The task is to find, among 14 crystals of space group C2/m, one whose transverse speed of sound is 2.33 km/s to within 0.10 km/s. Each candidate is calculated in turn with PET-OMAD-S in UPET.

For each candidate, the volume per atom is known from previous calculations. We list these values first.

```
candidate   volume per atom (Å³)
Ge3SnSe4                   22.63
Zn4TeSe2S                  18.96
ScGa2Cu3O6                 11.45
CuAu3Sn4                   21.43
Hf6CN5                     11.51
AlGa2Cu3S6                 18.69
Hf3Ta2N5                   10.98
InCuTe2                    23.91
Al5GaN6                     8.48
Zr4CuAg                    19.68
Nb8CN7                     10.50
Na3Sc2InS6                 20.08
MgTa2O6                    12.34
Y2Ge2O7                    13.99
```

For crystals of space group C2/m, earlier results give a useful rule: the volume per atom and the transverse speed of sound mostly move in opposite directions, so a larger volume per atom points to a lower transverse speed of sound. We let this guide the search.

The search starts at Y2Ge2O7, and the transverse speed of sound we obtain is 3.12 km/s.

Since we are above the target, we move to a larger volume per atom. The candidate is AlGa2Cu3S6 (18.69 Å³), and it gives 2.27 km/s.

That is within the tolerance, so this crystal is the one we wanted.